The aim is to find, among 9 crystals of space group Cm that contain nitrogen, a crystal whose formation energy is -1.5916 eV/atom, to within 0.0400 eV/atom. Candidates are calculated one after the other using PBEsol in Quantum ESPRESSO.

The table below lists the mean nearest-neighbour distance of each candidate, taken from earlier calculations.

```
candidate,mean nearest-neighbour distance (Å)
GaIn5N6,2.08
Nb3AlC2N2,2.15
HfCrCN,2.13
HfNbN2,2.20
ScAlGa2In2N6,1.97
TaNb3N5,2.10
Y3Sc2AlN6,2.23
YSc2Al3N6,2.09
Hf2Ti3C2N3,2.16
```

The choice here is guided by earlier results for crystals of space group Cm that contain nitrogen, where a larger mean nearest-neighbour distance has mostly come with a lower formation energy.

1. The search starts with Nb3AlC2N2, which gives -0.5819 eV/atom.
2. That is too high, so the next candidate has a larger mean nearest-neighbour distance: Y3Sc2AlN6, with 2.23 Å. It gives -1.7352 eV/atom.
3. A linear estimate from the last two results points to a mean nearest-neighbour distance of about 2.22 Å. HfNbN2, at 2.20 Å, is the nearest of those left, and its result is -1.6016 eV/atom.

The result falls within the tolerance, so this crystal is the answer and no more candidates need checking.